A search was made among 16 crystals of space group R-3m for an entropy at 298 K of 32.3 J/(K·mol of atoms), within 1.0 J/(K·mol of atoms), with each candidate calculated in turn using PET-OMAD-S in UPET 0.3.1. The table below gives the volume per atom of every candidate, as known from previous calculations.

| candidate | volume per atom (Å³) |
|---|---|
| KYS2 | 25.0 |
| ZrNb2B6 | 9.4 |
| CdPb3Te4 | 31.7 |
| NaTlO2 | 13.5 |
| YScIn2N4 | 12.6 |
| K4CdAs2 | 37.4 |
| Y2MgB6 | 11.2 |
| KScO2 | 13.4 |
| NaScO2 | 11.6 |
| Ba2SbCl | 38.6 |
| RbLuS2 | 25.4 |
| Ba2PCl | 34.2 |
| NaYS2 | 22.1 |
| ZrTiN2 | 10.5 |
| GaCuO2 | 10.9 |
| CsLaS2 | 31.4 |

In earlier results for crystals of space group R-3m, crystals whose volume per atom was larger mostly also had a higher entropy at 298 K. Candidates were chosen with this in mind.

The search began with NaYS2, which gave an entropy at 298 K of 30.7 J/(K·mol of atoms). As the value fell short of the target, the next candidate was KYS2, whose volume per atom was larger at 25.0 Å³. The result was 32.1 J/(K·mol of atoms). The value agreed with the target of 32.3 J/(K·mol of atoms), so this crystal was taken as the one sought.